Among 15 crystals that contain zinc, I looked for one with a minimum direct gap of 3.411 eV (within 0.100 eV), calculating candidates one by one with RPBE in SIESTA. The crystal structures had been relaxed with PBEsol before these calculations.

Each candidate's mean atomic mass, which was available beforehand, is given below.

```
candidate,structure,mean atomic mass (u)
Ti3Zn2O8,R-3m,31.0
Zn4Cd4Te7Se,P3m1,105.2
Sc2ZnS4,spinel,40.5
MgZn3CdTe5,R3m,97.1
MgZn3S4,P3m1,43.6
ZnN2O6,Pa-3,21.0
ZnCo2S4,spinel,44.5
Zn2AlInO5,P6_3/mmc,39.2
ZnS2O5,Pbcn,26.2
ZnSiN2,R-3m,30.4
ZnCdO2,P3m1,52.4
ZnAl2S4,spinel,35.4
ZnSnO3,R32,46.4
MgZn3O4,Cm,35.6
MgZn3CdS5,R3m,49.3
```

For crystals that contain zinc, previous results indicate that the mean atomic mass and the minimum direct gap tend to move in opposite directions: where the mean atomic mass is higher, the minimum direct gap is mostly smaller. This informs the order of candidates.

For the first candidate, ZnSiN2, the minimum direct gap comes out as 3.222 eV.

That is too low, so the next candidate should have a lower mean atomic mass: ZnS2O5, at 26.2 u. It gave 3.464 eV.

With this result, the crystal sought has been found, after two runs.